Target: mean nearest-neighbour distance of Sc2Ge2Se5 (single layer) at 2.6749 Å ± 0.0010 Å. Variable: biaxial strain in its plane. Method LDA, program Quantum ESPRESSO. Runs are available only at -1, 0, +1 and +2 %.

First run at +2 % gives 2.6835 Å.

The result is too high, and stretching a crystal usually moves its atoms apart. That points to 0 %, which was run next and gives 2.6655 Å.

Estimate by straight line: +1.0 %. Next run at +1 %: 2.6746 Å.

That meets the tolerance. No further runs needed.

Run list, in order of execution:

```
strain (%)  mean nearest-neighbour distance (Å)
2                                        2.6835
0                                        2.6655
1                                        2.6746
```